Progress on finding a wanted minimum direct gap among films that contain aluminium

Which of 12 films that contain aluminium has a minimum direct gap of 1.219 eV, within 0.030 eV? We calculate the minimum direct gap one candidate at a time with PBE in the unnamed code. Earlier calculations give the mean nearest-neighbour distance for each candidate, as the table lists.

| candidate | crystal structure | film | mean nearest-neighbour distance (Å) |
|---|---|---|---|
| GaAlSb2(11-20) | R3m | 11.0 Å | 2.6769 |
| ScAl2InO6(010) | P2_1/c | 10.3 Å | 1.8533 |
| AlCuSe2(110) | I-42d | 6.0 Å | 2.3761 |
| Al2AsP(11-20) | R3m | 7.9 Å | 2.3879 |
| Al6As5P(10-10) | P31m | 6.0 Å | 2.4325 |
| AlGa2In3As3P3(10-10) | P31m | 6.2 Å | 2.4516 |
| AlInCu2O4(10-10) | P-3m1 | 13.5 Å | 1.9045 |
| Al4Ga6Bi5Sb5(11-20) | – | 9 Å, Bi at the surface | 2.6962 |
| AlGa4P5(100) | Imm2 | 7.8 Å | 2.3548 |
| Al4GaAs4P(11-20) | R3m | 8.0 Å | 2.4265 |
| Al5GaAs6(10-10) | P31m | 6.1 Å | 2.4535 |
| Al2InAs3(010) | Imm2 | 6.2 Å | 2.5028 |

The search relies on earlier results for films that contain aluminium, in which a larger mean nearest-neighbour distance mostly comes with a smaller minimum direct gap.

First we calculate Al4GaAs4P(11-20) and obtain 1.491 eV.

The last value lies above the target, so the next candidate needs a larger mean nearest-neighbour distance. We choose Al4Ga6Bi5Sb5(11-20) (2.6962 Å), which gives 0.813 eV.

The linear estimate through the last two points is a mean nearest-neighbour distance of 2.5347 Å. The nearest candidate still open is Al2InAs3(010), with 2.5028 Å. The result is 0.770 eV.

Al2InAs3(010) does not follow the rule of thumb: its result moves away from the target. Other factors besides mean nearest-neighbour distance play a part, and we keep searching. We are below the target and move to a smaller mean nearest-neighbour distance: AlGa2In3As3P3(10-10), at 2.4516 Å, yields 1.228 eV.

This is the crystal in question, and the search ends after four runs.